This section searches 13 films with (110) faces for one with a minimum direct gap of 4.46 eV, within 0.10 eV, calculating one candidate at a time with PBEsol in the unnamed code. From earlier calculations, the mean nearest-neighbour distance of every candidate is already known, as listed below.

```
candidate          crystal structure                     film  mean nearest-neighbour distance (Å)
GeO2(110)                     C222_1                    4.4 Å                               1.7521
HfSiO4(110)                 I4_1/amd                    9.3 Å                               1.7168
ScN(110)                 zinc blende                    5.1 Å                               2.0256
HfO2(110)                     Pca2_1                    3.6 Å                               1.9724
AgGaS2(110)                    I-42d                   14.0 Å                               2.3117
In2PN(110)                    Pmc2_1                   16.6 Å                               2.2316
K2O(110)                antifluorite                   11.2 Å                               2.6667
Th5Si5Se4O16(110)                  –  13 Å, Se at the surface                               1.8497
YScInN3(110)                    I4mm                    4.7 Å                               2.2058
CdF2(110)                   fluorite                    3.8 Å                               2.2183
Ga2AsP(110)                    I-42d                   13.7 Å                               2.3670
Th5Si5S4O16(110)                   –   13 Å, S at the surface                               1.8294
MgZnTe2(110)                   I-42d                   15.5 Å                               2.6453
```

Since earlier results for films with (110) faces show a smaller minimum direct gap mostly where the mean nearest-neighbour distance is larger, the candidates are chosen with this in mind. First comes AgGaS2(110), whose minimum direct gap comes out as 1.50 eV. This is too low, so a crystal with a smaller mean nearest-neighbour distance comes next: HfSiO4(110), whose mean nearest-neighbour distance is 1.7168 Å. It gives 4.48 eV. With this crystal found, the search is complete after two runs.